**MoSeS (single layer): the biaxial strain in its plane that gives the wanted minimum direct gap**

Calculations with HSE06@PBE in GPAW 26.7.0 are used to find the biaxial strain in its plane at which MoSeS (single layer) has a minimum direct gap of 1.996 eV, to within 0.010 eV. All calculations were performed on structures relaxed with PBE. No settings other than 0, +0.5, +1 and +2 % were considered in the runs.

At 0 %, the first run yields 2.059 eV. A value that is too high was obtained in the first run, which used the extreme setting. Only one side is therefore left, and +0.5 % is run next, giving 1.995 eV. The target of 1.996 eV is met within the tolerance, and the search is stopped. Interpolation between the runs places exactly 1.996 eV at about +0.492 %.